Calculations with PBEsol in VASP 6.6.1 were used to find the biaxial strain in the (0001) plane giving Ga2In3Sb5 (R3m) a mean nearest-neighbour distance of 2.698 Å, within 0.001 Å. Runs were possible only at the following settings: -3, -2, -1 and 0 %.

The first run, at 0 %, gave 2.719 Å. The result up to this point was too high, and stretching a crystal usually moves its atoms apart. The search therefore went on with -2 %, which gave 2.698 Å. This was close enough to 2.698 Å, and the search was closed after two runs.